We set out to find which of 8 films that contain indium has an ionisation energy of 5.879 eV, within 0.040 eV, calculating the ionisation energy with PBEsol in the unnamed plane-wave code for one candidate at a time. As a starting point, the band gap of each candidate, obtained in earlier calculations, is given in the table below.

```
candidate        crystal structure    film  band gap (eV)
GaIn2Sb3(11-20)               P3m1   4.5 Å            1.0
AlIn2SbP2(100)                Imm2   6.3 Å            0.2
ScInO3(11-20)                  R3c  10.8 Å            2.1
In2AsP(11-20)                  R3m  10.6 Å            0.9
AlIn4As3P2(100)              I-4m2   4.2 Å            1.6
GaInP2(11-20)                 P3m1   4.0 Å            1.8
GaInSbAs(11-20)               P3m1  10.7 Å            0.8
AlInCO(11-20)                 P3m1   6.9 Å            0.2
```

Among films that contain indium, a larger band gap has generally gone together with a higher ionisation energy in earlier results, so the search was steered accordingly.

We began with ScInO3(11-20) and obtained an ionisation energy of 6.635 eV. This is too high, so we turned next to a crystal with a smaller band gap, namely GaIn2Sb3(11-20), whose band gap is 1.0 eV. It gave 4.840 eV. Following a straight line through the previous two results, we looked for a band gap near 1.6 eV. The best match left was AlIn4As3P2(100), with 1.6 eV, and it gave 5.252 eV. With the value below the target, we moved to GaInP2(11-20), whose band gap of 1.8 eV is larger, and found 5.692 eV. Taken together, the results so far and the rule that guided the search place the wanted crystal at a band gap between 1.8 eV and 2.1 eV, yet none of the untried candidates falls in that range, so the search ends here without a match. The closest result was that of GaInP2(11-20), at 5.692 eV.